### Exercise: setting the in-plane stress of MnNi2Sn (Heusler) by changing the biaxial strain in the (111) plane

Here the task is to tune the biaxial strain in the (111) plane until the in-plane stress of MnNi2Sn (Heusler) is 2.687 GPa, within 0.500 GPa. The runs are done with MACE-MPA-0 in MACE. The available runs cover -1.6, -0.8, +0.8 and +1.6 %, and no other settings.

The first run, at +1.6 %, gives 4.543 GPa.

The current value is too high. We know that more stretching needs more tensile stress. That points to -0.8 % as the next setting, and it gives -2.479 GPa.

Drawing a straight line through the last two results, we expect the target at about +0.97 %. We run at the closest available setting, +0.8 %, and get 2.351 GPa.

The result is within the tolerance, and the search is finished after three runs.

To keep track, every run mentioned above is listed here in the order in which it was made.

| strain (%) | in-plane stress (GPa) |
|---|---|
| 1.6 | 4.543 |
| -0.8 | -2.479 |
| 0.8 | 2.351 |